# Search over strain along [010] under uniaxial stress for a chosen density of MoAs (Pnma)

r2SCAN+rVV10 calculations in the unnamed plane-wave code are used to find the strain along [010] under uniaxial stress at which MoAs (Pnma) has a density of 8.74 g/cm³, to within 0.01 g/cm³. Runs are limited to -0.75, 0, +0.75 and +1.5 %.

At 0 % the calculation gives 8.80 g/cm³. The last result is too high, and stretching a crystal usually lowers its density. The next run therefore uses +0.75 % and gives 8.77 g/cm³.

From a linear estimate, the target lies at about +1.50 %. Running the nearest setting, +1.5 %: 8.74 g/cm³. That is near enough to 8.74 g/cm³, so the search ends after three runs.